Which of 13 crystals of 5 elements has a band gap of 3.252 eV, within 0.100 eV? We calculate the band gap for one candidate at a time. Each run uses WC in GPAW. The crystal structures were relaxed beforehand with r2SCAN. The following table gives the known mean atomic mass of every candidate.

| candidate | structure | mean atomic mass (u) |
|---|---|---|
| Si3Ge2SnPb2C4 | P1 | 68 |
| ScNbSiGeO8 | I-4m2 | 31 |
| Al4NiCuRhRu | Pmm2 | 54 |
| LaLuTaNbO8 | P2 | 60 |
| HfIn2Cu2SnO8 | Imm2 | 56 |
| AlInCdTe2S2 | C2 | 82 |
| Ba2SrCaTi4O12 | I4mm | 39 |
| LaYTaNbO8 | P2 | 52 |
| AlGaIn6Sb6P2 | Imm2 | 99 |
| CsPbHCO3 | P-6m2 | 57 |
| Mg2GaAgSe2S2 | Pmn2_1 | 56 |
| HfAlGaMoO8 | Cm | 42 |
| NbAlSiGeO8 | I-4m2 | 29 |

We know something about crystals of 5 elements from earlier results. When their mean atomic mass rises, their band gap mostly falls. So a candidate with a higher mean atomic mass likely has a smaller band gap.

We start with ScNbSiGeO8. The result is 3.048 eV. Too low. We move to a lower mean atomic mass and choose NbAlSiGeO8 (29 u). The result is 3.296 eV. NbAlSiGeO8 meets the target with 3.296 eV. The search took two runs.